### Crystals that contain copper: selection of a candidate by density

Among 13 crystals that contain copper, one with a density within 0.200 g/cm³ of 8.252 g/cm³ is sought. Calculations are performed with PBEsol+U in VASP for a single candidate at a time. The candidates are listed below together with their mean atomic mass, which is known beforehand.

<table>
<tr><th>candidate</th><th>mean atomic mass (u)</th></tr>
<tr><td>Cu2SnO4 (I-42m)</td><td>44</td></tr>
<tr><td>Cu2ZnSnSe4 (I-4)</td><td>78</td></tr>
<tr><td>AlGaCu2O4 (C2/m)</td><td>36</td></tr>
<tr><td>GdCu (CsCl type)</td><td>110</td></tr>
<tr><td>Cu2ZnSnSe4 (I-42m)</td><td>78</td></tr>
<tr><td>AlCuS2 (I-42d)</td><td>39</td></tr>
<tr><td>AlGaCu2Se4 (I-4)</td><td>67</td></tr>
<tr><td>CuCl (wurtzite)</td><td>49</td></tr>
<tr><td>AlInCu2O4 (C2/m)</td><td>42</td></tr>
<tr><td>GaCuSeS (Cc)</td><td>61</td></tr>
<tr><td>Al2CuAuS4 (I-4)</td><td>55</td></tr>
<tr><td>CeCu2BiSe2O2 (P4mm)</td><td>83</td></tr>
<tr><td>NdCu2BiSe2O2 (P4mm)</td><td>84</td></tr>
</table>

For crystals that contain copper, earlier results indicate that the density is mostly higher where the mean atomic mass is higher. This trend is used to choose the next candidate.

The first candidate is AlGaCu2Se4, with a calculated density of 5.224 g/cm³. Since the result is too low, the search moves to a higher mean atomic mass. The candidate GdCu, whose mean atomic mass is 110 u, gives 8.854 g/cm³. This is too high, so a crystal with a lower mean atomic mass is taken next. The choice is NdCu2BiSe2O2, with a mean atomic mass of 84 u, and it gives 8.264 g/cm³. This crystal therefore meets the target of 8.252 g/cm³, and the search concludes after three runs.